**Finding the strain along [11-20] under uniaxial stress at which CuCSN (R3m) reaches a given volume per atom**

We want to find the strain along [11-20] under uniaxial stress that brings the volume per atom of CuCSN (R3m) to 18.051 Å³, with a tolerance of 0.009 Å³, using MACE-MPA-0 calculations in MACE 0.3.16. We are restricted to the settings -1, 0, +1 and +2 %, and no other runs can be performed.

The first run, at 0 %, gives 17.945 Å³. At this stage the value is too low. It is known that stretching a crystal usually gives it more volume, and so the setting +2 % should bring the value closer to the target. The run gives 18.054 Å³. This falls within the tolerance, and with it the search ends after two runs in all.